Search over share of Al replaced by Sn for a set lattice parameter a in AlAs (zinc blende)

r2SCAN calculations in GPAW 26.7.0 are used to find the share of Al replaced by Sn that gives AlAs (zinc blende) a lattice parameter a of 5.715 Å. A result within 0.007 Å counts as a match. Runs are available only at 0, 6.25, 12.5 and 25 %.

The first calculation is done at 12.5 %. It gives 5.743 Å.

The value lies above the target. A second point is needed. At 25 %, the result is 5.819 Å.

By a straight line through the last two results, the target lies at about 7.9 %. 6.25 % is the nearest setting that can be used. It gives 5.717 Å.

The search ends here, after three runs. The result is within the tolerance.